**Tuning the minimum direct gap of Y3Sc4N7 (Cm) through the biaxial strain in the (001) plane**

This search looks for the biaxial strain in the (001) plane at which the minimum direct gap of Y3Sc4N7 (Cm) equals 1.058 eV, with a tolerance of 0.009 eV. The calculations are done with r2SCAN in VASP. Results can be obtained at -3, -2, -1 and 0 %, but not at intermediate settings.

At −2 %, the starting point, the result is 0.998 eV. This is too low, and one run does not show which direction to take. A second run at −3 % gives 0.906 eV.

By a linear estimate from the two most recent runs, the target lies at about −1.3 %. At −1 %, the nearest available setting, the result is 1.057 eV. With the target at 1.058 eV, the result falls within the tolerance. The search therefore stops.